### Finding the biaxial strain in its plane that gives VNi3Te8 (single layer) a chosen film height

The task is to find the biaxial strain in its plane at which VNi3Te8 (single layer) has a film height of 3.239 Å. A result within 0.005 Å counts. We use PBEsol in the unnamed code. Our choice is limited to 0, +0.75, +1.5 and +2.25 %. Any other setting is outside what we can compute.

Our starting point is 0 %. There the value is 3.339 Å.

We started at the extreme setting. The value was too high. So we can only move in one direction, and +1.5 % comes next. It gives 3.271 Å.

Fit a straight line to the last two points. The target falls at roughly +2.21 %. So we run at +2.25 %, the nearest setting. We get 3.237 Å.

That meets the tolerance. No further runs are needed.